Find, among 12 crystals that contain aluminium, one with a formation energy of -0.85 eV/atom within 0.10 eV/atom. Each candidate is calculated in turn with PBE in Quantum ESPRESSO. Below, volume per atom for each candidate, taken from earlier calculations.

```
candidate   structure  volume per atom (Å³)
Al2GaSb2As       P3m1                 27.76
Al3Ni2          P-3m1                 13.88
Nb2AlC       P6_3/mmc                 14.64
Al2RhRu        P4/mmm                 13.53
Al3FeNi3Ag       P4mm                 12.56
Ti3AlO6            R3                 10.21
AlIn3P4           R3m                 24.91
Ti4AlC3      P6_3/mmc                 12.13
ZrAl2PbO6         R32                 10.80
Nb3Al4C6         R-3m                 11.37
La2AlBiO6      P4/mmm                 14.47
YAlO3        P6_3/mmc                 12.03
```

Guide: in earlier results for crystals that contain aluminium, the formation energy is mostly higher where the volume per atom is larger.

The first candidate is YAlO3, with a formation energy of -3.23 eV/atom. Since the value is too low, AlIn3P4 follows, its volume per atom being larger at 24.91 Å³. It yields -0.32 eV/atom. This is too high, so a crystal with a smaller volume per atom comes next: Nb2AlC, with a volume per atom of 14.64 Å³. It gives -0.58 eV/atom. The result is above the target, so we move to a smaller volume per atom and take Al2RhRu, at 13.53 Å³. Result: -0.88 eV/atom. This is the one looked for. It agrees with -0.85 eV/atom within the tolerance.